Finding the strain along [010] under uniaxial stress that gives GaAlSb2 (Cm) a chosen density

The aim is to find the strain along [010] under uniaxial stress at which GaAlSb2 (Cm) has a density of 4.764 g/cm³, to within 0.006 g/cm³. Each trial setting is calculated with r2SCAN using VASP 6.6.1. Runs are available at -1.5, 0, +1.5 and +3 % and at no other settings.

At 0 %, the starting point, the calculation yields 4.835 g/cm³.

The value obtained so far is too high. Since stretching a crystal usually lowers its density, the next run uses +3 %, which gives 4.761 g/cm³.

With this result inside the tolerance, we stop after two runs.